Which of 12 crystals of four elements has a maximum zone-centre phonon frequency without LO shift of 194.40 cm⁻¹, within 20.00 cm⁻¹? The maximum zone-centre phonon frequency without LO shift is calculated for one candidate at a time with CHGNet 0.3.0+D3(BJ) in the chgnet package. For each candidate, the mean nearest-neighbour distance from earlier calculations is given in the table below.

```
candidate           mean nearest-neighbour distance (Å)
Sc3In3WO12 (R3)                                   2.025
Li2TaSbO6 (R3)                                    1.984
Li2TaAsO6 (R3)                                    1.907
Ca2NiPtO6 (P-3m1)                                 2.034
H4CN2O (P-42_1m)                                  1.084
Ca2ScAsO6 (I4/m)                                  1.994
ZrHfMo2O8 (P2/m)                                  2.170
KNaMnF4 (I4mm)                                    2.172
ZnCu2GeSe4 (I-42m)                                2.390
Sc3Al3WO12 (R3)                                   1.921
Al4SbAsP2 (Pmm2)                                  2.399
ZnHgSeS (P3m1)                                    2.424
```

Earlier results for crystals of four elements show a tendency for the maximum zone-centre phonon frequency without LO shift to be lower when the mean nearest-neighbour distance is larger. This is used to guide the selection.

Starting with Li2TaSbO6, we obtain a maximum zone-centre phonon frequency without LO shift of 679.78 cm⁻¹. Since the result is too high, the next candidate should have a larger mean nearest-neighbour distance. We choose ZrHfMo2O8, with 2.170 Å, and obtain 624.65 cm⁻¹. The value exceeds the target, so we turn to a larger mean nearest-neighbour distance and calculate ZnCu2GeSe4 (2.390 Å), which yields 195.65 cm⁻¹. This crystal is therefore the one that was sought, and the search ends after three runs.